A search among point defects in crystals that contain aluminium for a chosen maximum gap near the Fermi level

Calculations in the unnamed plane-wave code with r2SCAN give the maximum gap near the Fermi level of one candidate at a time. The search covers 9 point defects in crystals that contain aluminium. The target is 3.24 eV, within 0.10 eV.

Earlier calculations give the distance to the site's neighbours of each candidate. The table lists them.

| candidate | crystal structure | defect | mean distance to neighbours (Å) |
|---|---|---|---|
| Sc2AlGaN4 | I-4 | Ge-doped, cell of 32 atoms | 1.883 |
| AlAs | zinc blende | Sn-doped, cell of 54 atoms | 2.617 |
| AlSb | zinc blende | As-doped, cell of 54 atoms | 2.790 |
| AlN | wurtzite | Ge-doped, cell of 48 atoms | 2.269 |
| AlGaInSb3 | Cm | Se-doped, cell of 36 atoms | 2.699 |
| AlP | zinc blende | Ni-doped, cell of 54 atoms | 2.290 |
| LaAlO3 | R-3c | Er-doped, cell of 40 atoms | 2.638 |
| AlCuS2 | I-42d | Pb-doped, cell of 32 atoms | 2.650 |
| Al2O3 | Pbcn | Cd-doped, cell of 40 atoms | 2.171 |

Among point defects in crystals that contain aluminium, a larger distance to the site's neighbours mostly goes with a smaller maximum gap near the Fermi level. Earlier results show this. We use it to pick the next candidate.

For Pb-doped AlCuS2, the first candidate, the calculation gives 1.72 eV. This falls short. A smaller distance to the site's neighbours should help, so Ni-doped AlP is tried. Its distance to the site's neighbours is 2.290 Å, its result 0.90 eV. The result for Ni-doped AlP moved away from the target. The rule of thumb failed here. Distance to the site's neighbours is not all that counts. The search goes on. Since the result is below the target, I moved to a smaller distance to the site's neighbours and took Ge-doped Sc2AlGaN4 (1.883 Å), which gave 3.20 eV. That is close enough to 3.24 eV. The search ends after three runs.